The mean nearest-neighbour distance of SiGeSn2O8 (Pmmm) as a function of biaxial strain in the (001) plane

The question is which biaxial strain in the (001) plane gives SiGeSn2O8 (Pmmm) a mean nearest-neighbour distance of 1.920 Å, within 0.001 Å. Runs at several settings with PET-OMat-S+D3(BJ) in UPET 0.3.1 answer it. For reference, the available settings are -1, -0.5, 0, +0.5 and +1 %, and no others.

We begin at 0 %, which gives 1.915 Å.

So far the result is too low, and stretching a crystal usually moves its atoms apart. The search therefore continues with +1 %, and the value becomes 1.926 Å.

A linear estimate based on the two most recent runs points to about +0.45 %. Running at the nearest setting, +0.5 %, gives 1.920 Å.

This falls within the tolerance, so the search is complete.

The table below lists every run described above, in the order in which they were made.

| strain (%) | mean nearest-neighbour distance (Å) |
|---|---|
| 0 | 1.915 |
| 1 | 1.926 |
| 0.5 | 1.920 |